Which pressure gives TiO2 (I4_1/amd) a density of 3.87 g/cm³, within 0.01 g/cm³? We address this with PBE calculations in SIESTA 5.4.2. Calculations are available only at 0, 2, 4 and 6 GPa.

The initial setting is 2 GPa. It yields 3.82 g/cm³. The result to date is too low. The next step follows from the fact that pressure raises the density. Setting 6 GPa gives 3.91 g/cm³. A straight line through the last two runs reaches the target near 4.2 GPa. The nearest available setting is 4 GPa. It gives 3.87 g/cm³. The search is complete after three runs, as this result lies within the tolerance.